Which of 15 crystals that contain zinc has a minimum direct gap of 0.81 eV, within 0.10 eV? The minimum direct gap is calculated with HSE06 in the unnamed code, one candidate at a time. The geometries used here were relaxed with r2SCAN first. The following table gives the mean atomic mass, known in advance, for all candidates:

<table>
<tr><th>candidate</th><th>mean atomic mass (u)</th></tr>
<tr><td>ZnSe (R3m)</td><td>72.2</td></tr>
<tr><td>ZnCdGe2P4 (I-4)</td><td>55.9</td></tr>
<tr><td>Zn5Cd2S7 (R3m)</td><td>55.4</td></tr>
<tr><td>BaZnSO (Cmcm)</td><td>62.7</td></tr>
<tr><td>ZnGa2SiN4 (I-42m)</td><td>36.1</td></tr>
<tr><td>Zn3P2 (Ia-3)</td><td>51.6</td></tr>
<tr><td>ZnCdO2 (P-4m2)</td><td>52.4</td></tr>
<tr><td>HfZnGa2N4 (I-42m)</td><td>54.9</td></tr>
<tr><td>ZnCdO2 (P3m1)</td><td>52.4</td></tr>
<tr><td>Zn2Cd2Te3Se (P3m1)</td><td>102.2</td></tr>
<tr><td>ZnPb2Te2Se (I4/mmm)</td><td>135.7</td></tr>
<tr><td>ZnAu2GeS4 (I-42m)</td><td>82.5</td></tr>
<tr><td>TaZn2N3 (C2/m)</td><td>59.0</td></tr>
<tr><td>ZnSn2Pb3Te6 (C2/m)</td><td>140.8</td></tr>
<tr><td>HfZnF6 (R-3)</td><td>44.7</td></tr>
</table>

Among crystals that contain zinc, those with a higher mean atomic mass mostly have a smaller minimum direct gap. We use this trend to choose the next candidate. First comes ZnCdGe2P4. The calculated minimum direct gap is 1.90 eV. Too high. Next comes ZnSe, whose mean atomic mass is higher at 72.2 u. Its result is 2.46 eV. The result for ZnSe moved away from the target, against the rule of thumb. So the mean atomic mass is not all that counts. The search continues. Since the result is too high, the next choice is Zn2Cd2Te3Se, with a higher mean atomic mass of 102.2 u. The calculation gives 1.07 eV. Above target. We move to a higher mean atomic mass and calculate ZnPb2Te2Se, at 135.7 u. This gives 1.07 eV. This is too high. The next candidate should have a higher mean atomic mass. ZnSn2Pb3Te6, at 140.8 u, gives 0.78 eV. Its result meets the target of 0.81 eV. This crystal is the answer.